### Searching crystals that contain cadmium for a wanted formation energy

Question: which of 13 crystals that contain cadmium reaches a formation energy of −0.4120 eV/atom, to within 0.0900 eV/atom? Candidates are run one after another with MACE-MPA-0+D3(BJ) in MACE.

The table below gives the known mean atomic mass of each candidate.

```
candidate     structure  mean atomic mass (u)
CdSnO3              R-3                  55.8
AlCd2CuTe4        I-42m                 103.2
Zn5CdSe2S4         P3m1                  60.5
CdPbSeS             R3m                 107.7
CdSnO2           P4/nmm                  65.8
Zn3CdTe4          P-43m                 102.4
CdTiO3              R-3                  41.7
Zn2CdS3          Cmc2_1                  56.6
MgCd2HgTe4           Cm                 120.0
Cs2CdS2O6          R-3m                  48.9
Zn3Cd5S8             Cm                  63.4
MgAl2Ga2CdO8       Imm2                  32.7
CdHg4Se5          I-4m2                 131.0
```

Among crystals that contain cadmium, a higher mean atomic mass has mostly gone with a higher formation energy in earlier results, and the search uses that as a guide.

The search begins with Zn3Cd5S8, at −0.7368 eV/atom. The result is below the target, so the next candidate should have a higher mean atomic mass. CdSnO2, with 65.8 u, comes out at −1.1869 eV/atom. With CdSnO2, the result moved away from the target instead of toward it. The mean atomic mass isn't all that counts, so we go on with the search. Since that is too low, we pick Zn3CdTe4, whose mean atomic mass is higher at 102.4 u. Its result is −0.3667 eV/atom. Zn3CdTe4 meets the target with −0.3667 eV/atom, after three runs.